We now ask at which strain along [001] under uniaxial stress the density of PbTe (rock salt) reaches 8.10 g/cm³, to within 0.01 g/cm³, and we answer this with calculations using PBEsol in CP2K. Here the choice is limited: a run can be performed at -1.2, 0, +1.2 and +2.4 %, and at no other setting.

Our first run is made at 0 % and returns 8.01 g/cm³. To correct a value that is too low, we use the fact that stretching a crystal usually lowers its density. It points to -1.2 % as the next setting, for which we find 8.10 g/cm³. That falls within the tolerance, so no further runs are needed, and the search is complete after two runs.